Question: which of 12 crystals that contain palladium has a maximum zone-centre phonon frequency without LO shift of 129.7 cm⁻¹, within 10.0 cm⁻¹? The maximum zone-centre phonon frequency without LO shift is calculated with r2SCAN in the unnamed plane-wave code, one candidate at a time. Known beforehand is the mean atomic mass of every candidate:

<table>
<tr><th>candidate</th><th>structure</th><th>mean atomic mass (u)</th></tr>
<tr><td>LaPdSn</td><td>half-Heusler</td><td>121</td></tr>
<tr><td>PdPt</td><td>P4/mmm</td><td>151</td></tr>
<tr><td>YPdSn</td><td>half-Heusler</td><td>105</td></tr>
<tr><td>NiPdO2</td><td>R-3m</td><td>49</td></tr>
<tr><td>TiPd3Si8</td><td>Pm-3m</td><td>49</td></tr>
<tr><td>AuPd3</td><td>Cu3Au type</td><td>129</td></tr>
<tr><td>Li2PdSe2</td><td>Immm</td><td>56</td></tr>
<tr><td>ScPdSn</td><td>half-Heusler</td><td>90</td></tr>
<tr><td>CePdSn</td><td>half-Heusler</td><td>122</td></tr>
<tr><td>LaPd2Si3</td><td>P6/mmm</td><td>73</td></tr>
<tr><td>MnCo5Pd2</td><td>I4/mmm</td><td>70</td></tr>
<tr><td>PdTe2</td><td>CdI2 type</td><td>121</td></tr>
</table>

The choice uses a trend from earlier results for crystals that contain palladium: where the mean atomic mass is higher, the maximum zone-centre phonon frequency without LO shift is mostly lower.

The search starts with YPdSn, which gives 166.4 cm⁻¹.

To lower the result, the next crystal has a higher mean atomic mass: LaPdSn, 121 u, giving 132.5 cm⁻¹.

The search is over: this is the crystal sought. Total: two runs.